# Adjusting biaxial strain in the (001) plane to reach a target band gap in AlGaIn2O6 (Cm)

Target for this search: a band gap of 1.43 eV for AlGaIn2O6 (Cm), within 0.01 eV, set by choosing the biaxial strain in the (001) plane. The runs are done with PBEsol in VASP. Runs are possible only at the following settings: -2, -1, 0, +1 and +2 %.

The first run, at 0 %, gives 1.41 eV. As the value is below the target and the direction is not yet known, a run at −2 % follows. The result is 1.46 eV. Next, −1 % is chosen as the setting nearest to −0.8 %, where a straight line through the last two runs meets the target. It gives 1.43 eV. That is close enough to 1.43 eV, and the search stops after three runs.